Selecting from crystals of three elements by Fermi velocity

Among 14 crystals of three elements, we looked for a Fermi velocity of 7.7 ×10⁵ m/s, within 0.3 ×10⁵ m/s. The Fermi velocity was computed with PBE in FLEUR for one candidate at a time. All structures were first relaxed with PBEsol.

For each candidate, the table gives the known mean atomic mass.

| candidate | mean atomic mass (u) |
|---|---|
| CdSnAs2 (R-3m) | 95.24 |
| CrMoC2 (R-3m) | 42.99 |
| NbAlC2 (P3m1) | 35.98 |
| AlGaAu (half-Heusler) | 97.89 |
| CuAuO2 (R-3m) | 73.13 |
| MoSiN2 (R-3m) | 38.01 |
| Nb2AsP (P-6m2) | 72.93 |
| Co2RuMo (P4/mmm) | 78.72 |
| Ag2AuSn (Heusler) | 132.85 |
| TiMoGe2 (P4mm) | 72.27 |
| Mn2TeO (R-3m) | 63.37 |
| TaNiSi2 (P4/mmm) | 73.95 |
| ZnPt2Sn (F-43m) | 143.56 |
| TaNbW2 (Cmm2) | 160.38 |

Earlier results for crystals of three elements show that those with a higher mean atomic mass mostly have a higher Fermi velocity. We used this to guide the choice.

Co2RuMo was calculated first. It gives 3.3 ×10⁵ m/s. The result falls short of the target. Ag2AuSn, with its higher mean atomic mass of 132.85 u, gives 11.1 ×10⁵ m/s. A straight line through the last two results puts the target at a mean atomic mass of about 109.25 u. Of the remaining candidates, AlGaAu comes nearest (97.89 u). It gives 11.4 ×10⁵ m/s. With AlGaAu, the value moved away from the target. The mean atomic mass is therefore not all that matters, and we continued the search. To lower the result, we chose CdSnAs2, whose mean atomic mass is lower (95.24 u). This gives 7.8 ×10⁵ m/s. The result lies within the tolerance. This crystal is the one sought for a target of 7.7 ×10⁵ m/s, found after four runs.